This search looks for the thickness of a film with (001) faces that brings the mean nearest-neighbour distance of Pt (fcc) to 2.717 Å. A deviation of up to 0.002 Å is accepted. All runs use r2SCAN in the unnamed plane-wave code. Only the settings 3.9, 5.9, 7.9 and 9.9 Å were available for the runs.

The starting point is 9.9 Å. It gives 2.756 Å. Since the first setting lies at one end of the range, a result that is too high leaves only one side open. The search moves to 7.9 Å. This run gives 2.744 Å. The direction was right, but the step was too small. A run at 3.9 Å goes further and yields 2.718 Å. The result is within the tolerance. No further runs are needed.